Aim: find the pressure at which ZnCd2Sn3O6 (P4mm) has a volume per atom of 15.4 Å³, within 0.1 Å³, using rev-vdW-DF2 in VASP 6.6.1. Calculations can be done at 0, 2, 4 and 6 GPa and at no other settings.

Starting at 2 GPa gives 16.1 Å³.

Because pressure lowers the volume per atom, a value that is too high points to 4 GPa as the next setting. It gives 15.3 Å³.

The result is within tolerance, which ends the search after two runs.